I sought, among 11 films that contain manganese, a crystal with a net spin moment per atom of 1.374 μB within 0.070 μB. The net spin moment per atom was computed with r2SCAN in the unnamed code, one candidate at a time. The crystal structures used here had previously been relaxed with PBE. The following table summarises the density of states near the Fermi level of each candidate, taken from calculations carried out earlier.

```
candidate          crystal structure                     film  DOS within 0.2 eV of the Fermi level (states/eV per atom)
NbMnGe4(100)                       –   8 Å, Ge at the surface                                                        0.6
NbMnSi2Ge2(100)                    –   8 Å, Si at the surface                                                        0.4
Mn3CdTe4(10-10)                P-3m1                   11.0 Å                                                        0.4
MnFeB8(110)                     P2/m                    5.0 Å                                                        0.1
MnNi6Pt(111)                       –   8 Å, Mn at the surface                                                        0.9
MnCuAs(010)                     Pnma                    5.5 Å                                                        0.5
Mn2WB4(010)                     Immm                    4.6 Å                                                        0.5
Mn4Al6Co5Ni5(110)                  –  10 Å, Mn at the surface                                                        0.5
MnFe3Co(0001)                      –   8 Å, Mn at the surface                                                        0.6
MnZnPd4(010)                  P2_1/m                    6.2 Å                                                        0.3
MnCo2Pd(110)                    P4mm                    7.8 Å                                                        0.6
```

In earlier results for films that contain manganese, the density of states near the Fermi level and the net spin moment per atom have mostly risen together, a higher density of states near the Fermi level going with a larger net spin moment per atom. I follow this trend in picking the next candidate.

I began with MnZnPd4(010), for which the net spin moment per atom comes out as 0.824 μB.

As the value is too low, I went on to NbMnSi2Ge2(100), whose density of states near the Fermi level of 0.4 states/eV per atom is higher. The calculation gives 0.401 μB.

With NbMnSi2Ge2(100) the value went the wrong way, against the expected tendency. Clearly the density of states near the Fermi level does not settle the matter alone, and the search goes on. Since the value falls short of the target, the next candidate should have a higher density of states near the Fermi level. I chose MnFe3Co(0001) (0.6 states/eV per atom) and obtained 2.919 μB.

As the value is too high, I went on to MnCuAs(010), whose density of states near the Fermi level of 0.5 states/eV per atom is lower. The calculation gives 1.366 μB.

I stop here, since this crystal meets the target of 1.374 μB.